Finding the thickness of a film with (001) faces that gives Pt (fcc) a chosen mean nearest-neighbour distance

Using Quantum ESPRESSO with PBE, we search for the thickness of a film with (001) faces at which the mean nearest-neighbour distance of Pt (fcc) equals 2.7632 Å within 0.0002 Å. The set of available settings is limited to 6, 7.9, 9.9 and 11.9 Å.

The first calculation is made at 11.9 Å and gives 2.7797 Å. At the extreme setting the value is too high. With no setting further out to try, the search has to continue on the opposite side, and 7.9 Å is the next candidate. Its result is 2.7639 Å. That moved the value the right way, though not far enough. Going further, to 6 Å, gives 2.7633 Å. That is within the tolerance, so the search finishes after three runs.